**Finding the share of Ti replaced by Zr that gives TiNiSn (half-Heusler) a chosen volume per atom**

Using PET-OMAD-S in UPET, we search for the share of Ti replaced by Zr at which the volume per atom of TiNiSn (half-Heusler) comes to 17.78 Å³, allowing a deviation of 0.09 Å³. Our calculations admit no settings other than 0, 25, 50, 75 and 100 %.

The search opens with a run at 0 %. It yields 16.85 Å³. With the first run at the outermost setting and its value too low, all remaining settings lie on a single side. The calculation therefore continues with 25 %, which yields 17.33 Å³. Drawing a straight line through the last two results, we expect the target at about 48 %. The nearest setting we can use is 50 %, which yields 17.79 Å³. Here the result reaches the target of 17.78 Å³ within the tolerance, and the search ends.